Matching a target lattice parameter c within a set of crystals of space group Cm

In this protocol the lattice parameter c of 8 crystals of space group Cm is calculated one crystal after the other with HSE06 in the unnamed code until one of them reaches 5.814 Å within 0.090 Å. The table below gives the known mean atomic mass of all candidates.

```
candidate	mean atomic mass (u)
In6Sb3PN2	92.77
In6Sb3As2P	102.92
In6Bi2Sb3P	125.26
AlIn2AsP2	65.58
In2BAsP2	62.89
Si3GeC4	25.62
GaIn2AsP2	72.71
SiGe3C4	36.75
```

Among crystals of space group Cm, a higher mean atomic mass has in earlier results mostly gone together with a larger lattice parameter c. The search uses this to decide which candidate to try. As the first candidate we take In6Sb3PN2. Its lattice parameter c comes out at 7.256 Å. Since the result lies above the target, we turn to a crystal with a lower mean atomic mass, namely SiGe3C4 at 36.75 u. It gives 5.512 Å. To raise the value toward the target, a crystal with a higher mean atomic mass is chosen next: AlIn2AsP2, at 65.58 u, which gives 5.822 Å. This lies within the tolerance around the target of 5.814 Å, so this crystal is the one sought, found after three runs.